For ZrAl (P4/mmm) I look for the strain along [001] under uniaxial stress that brings the volume per atom to 18.99 Å³, give or take 0.01 Å³, using revTPSS in VASP. The settings available to me are -1.6, -0.8, 0, +0.8 and +1.6 %, and no others.

First run at 0 %: 18.93 Å³. The last result is too low, and stretching a crystal usually gives it more volume. I therefore chose +0.8 % as the next setting. Result: 18.99 Å³. That is within the tolerance, so I stop here after two runs.